## A target density among crystals that contain molybdenum

The question is which of 13 crystals that contain molybdenum has a density of 7.8 g/cm³, within 0.5 g/cm³. We calculate the density with LDA in the unnamed code, one candidate at a time.

Here's the mean atomic mass of each candidate, known before we start.

```json
[
  {"candidate": "MoGe2", "structure": "I4/mmm", "mean atomic mass (u)": 80},
  {"candidate": "TiMoB4", "structure": "P6/mmm", "mean atomic mass (u)": 31},
  {"candidate": "PtMo", "structure": "Pmma", "mean atomic mass (u)": 146},
  {"candidate": "Mo2N", "structure": "R-3m", "mean atomic mass (u)": 69},
  {"candidate": "MoSe2", "structure": "P6_3/mmc", "mean atomic mass (u)": 85},
  {"candidate": "MoS2", "structure": "CdI2 type", "mean atomic mass (u)": 53},
  {"candidate": "MoTe2", "structure": "P6_3/mmc", "mean atomic mass (u)": 117},
  {"candidate": "MoS2", "structure": "R-3m", "mean atomic mass (u)": 53},
  {"candidate": "MoP", "structure": "WC type", "mean atomic mass (u)": 63},
  {"candidate": "MoSb", "structure": "CsCl type", "mean atomic mass (u)": 109},
  {"candidate": "MoS2", "structure": "R3m", "mean atomic mass (u)": 53},
  {"candidate": "OsMo", "structure": "WC type", "mean atomic mass (u)": 143},
  {"candidate": "Mo3Se4", "structure": "R-3", "mean atomic mass (u)": 86}
]
```

Among crystals that contain molybdenum, a higher mean atomic mass has mostly gone with a higher density in earlier results, so we can use the mean atomic mass as a guide.

We start with MoGe2, and its density comes out at 9.2 g/cm³. Too high. We go to a lower mean atomic mass and take Mo2N, whose mean atomic mass is 69 u. That gives 9.9 g/cm³. The rule of thumb doesn't hold for Mo2N: the result got further from the target, so other things matter besides the mean atomic mass. Since that's too high, we look for a lower mean atomic mass. For MoS2 (CdI2 type) the mean atomic mass is 53 u, and the result is 5.3 g/cm³. A straight line through the last two results puts the target at a mean atomic mass of about 62 u. Of the crystals left, MoP comes nearest with 63 u, and it gives 7.6 g/cm³. So this crystal is the match, and the search ends after four runs.